The task is to find a crystal with a volume per atom of 37.02 Å³, within 0.90 Å³, among 13 crystals with the wurtzite structure. The volume per atom of each candidate is computed separately with optB88-vdW in SIESTA. The table lists the known mean atomic mass of every candidate.

| candidate | mean atomic mass (u) |
|---|---|
| NbN | 53.5 |
| CdS | 72.2 |
| CdSe | 95.7 |
| PbO | 111.6 |
| VN | 32.5 |
| ZnSe | 72.2 |
| HgTe | 164.1 |
| MgSe | 51.6 |
| MgTe | 76.0 |
| CdTe | 120.0 |
| HgSe | 139.8 |
| SnC | 65.4 |
| InAs | 94.9 |

The choice is guided by a trend seen in earlier results for crystals with the wurtzite structure: a higher mean atomic mass mostly comes with a larger volume per atom. The first candidate is MgTe. Its volume per atom comes out as 34.51 Å³. The result is below target, so a higher mean atomic mass is called for. InAs has 94.9 u and comes out at 29.97 Å³. The rule of thumb fails for InAs: its result is further from the target. The mean atomic mass does not account for everything, so the search goes on. With the result too low, I turned to HgSe, which has a higher mean atomic mass (139.8 u), and obtained 29.58 Å³. HgSe does not follow the expected trend, and its result lies further from the target. Factors other than the mean atomic mass play a part. We continue. Since the value is too low, the next candidate should have a higher mean atomic mass. HgTe (164.1 u) is chosen and gives 36.58 Å³. The search therefore ends with this crystal.